Exercise: which of 8 crystals with the half-Heusler structure that contain germanium has a bulk modulus of 143.3 GPa, within 5.0 GPa? The bulk modulus is calculated one candidate at a time with PBEsol in VASP. From earlier calculations, the candidates have the following formation energy:

```
candidate,formation energy (eV/atom)
InCuGe,0.23
LiGaGe,-0.29
TiPtGe,-0.90
NbRhGe,-0.59
ZrPtGe,-1.04
ZrNiGe,-0.84
ZrPdGe,-0.82
LiInGe,-0.26
```

For crystals with the half-Heusler structure that contain germanium, earlier results indicate that the bulk modulus is mostly lower where the formation energy is higher. The choice of candidates follows this trend.

The first run concerns ZrNiGe and gives 152.2 GPa.

The value exceeds the target, so the choice moves to a higher formation energy. ZrPdGe (-0.82 eV/atom) gives 144.7 GPa.

The search therefore ends with this crystal.